Screening crystals of space group Fm-3m by their mean nearest-neighbour distance

Out of 11 crystals of space group Fm-3m, we look for a crystal whose mean nearest-neighbour distance comes to 1.70 Å, allowing 0.02 Å. Its mean nearest-neighbour distance is computed candidate by candidate with PBEsol in VASP. Below, the candidates are listed together with their mean atomic mass, which is already known.

| candidate | mean atomic mass (u) |
|---|---|
| La2AlFeS6 | 55 |
| Rb2PdBr6 | 84 |
| TiCu7 | 62 |
| Sr2CuSbO6 | 46 |
| Sr6TiO8 | 47 |
| Cs2GaTlCl6 | 75 |
| K2AgWCl6 | 58 |
| Cs2NaMnF6 | 46 |
| NaPF6 | 21 |
| K2LuAuI6 | 121 |
| Ca2FeTeO6 | 36 |

Since earlier results for crystals of space group Fm-3m show that a higher mean atomic mass mostly goes with a larger mean nearest-neighbour distance, the mean atomic mass of each candidate serves as a guide in choosing which one to try. For the first candidate, Cs2GaTlCl6, the mean nearest-neighbour distance is found to be 2.72 Å. Since the value lies above the target, we turn to a crystal with a lower mean atomic mass, namely NaPF6 with 21 u, and obtain 1.71 Å. This crystal is therefore the one the search was looking for.